The question is at which pressure the lattice parameter b of ScInSeO2 (P2/m) reaches 3.261 Å, within 0.006 Å. I answered it with PBEsol calculations in VASP 6.6.1. The choice is limited to 0, 5, 10, 15 and 20 GPa, so any answer has to be one of those.

Starting at 15 GPa, the run gives 3.288 Å. At this point the result is too high. The physics helps here: pressure usually shortens the lattice parameters. So 20 GPa is the sensible next step, and it returns 3.262 Å. That is within the tolerance, so the search stops here.